A target ionisation energy among films that contain arsenic

We're looking through 14 films that contain arsenic for an ionisation energy of 5.567 eV, with a tolerance of 0.040 eV. The ionisation energy of each candidate is calculated with PBE+D3(BJ) in VASP as we go. Before any of these calculations, the crystal structures had been relaxed with PBE, which is another method.

So we start from what earlier calculations give for the band gap of each candidate:

| candidate | crystal structure | film | band gap (eV) |
|---|---|---|---|
| In5AsP4(100) | Imm2 | 8.5 Å | 1.1 |
| Ga3Sb2As(100) | Imm2 | 8.6 Å | 0.7 |
| Ga4InAs5(100) | Imm2 | 8.3 Å | 1.0 |
| Na2LiGaAs2(110) | Cmce | 13.9 Å | 0.7 |
| GaAs(110) | zinc blende | 6.1 Å | 0.4 |
| Al3Ga2As3P2(100) | Imm2 | 8.0 Å | 1.2 |
| InAs(110) | zinc blende | 19.7 Å | 0.3 |
| Al4AsP3(11-20) | R3m | 7.9 Å | 1.3 |
| Al2AsP(11-20) | P3m1 | 9.9 Å | 1.7 |
| Ga3SbAs2(010) | Imm2 | 18.8 Å | 0.3 |
| Ga2InBiAs2(11-20) | P3m1 | 8.6 Å | 0.5 |
| AlBAs2(11-20) | R3m | 9.3 Å | 0.4 |
| AlIn2SbAs2(11-20) | P3m1 | 8.7 Å | 1.0 |
| GaInAs2(11-20) | R3m | 8.4 Å | 0.9 |

Going by earlier results for films that contain arsenic, those whose band gap is larger mostly have an ionisation energy that is higher. That steers the next pick.

First up is In5AsP4(100), at 5.158 eV.

This undershoots. The search turns to Al2AsP(11-20), whose band gap is larger at 1.7 eV. The result is 5.558 eV.

So this is the crystal we were looking for.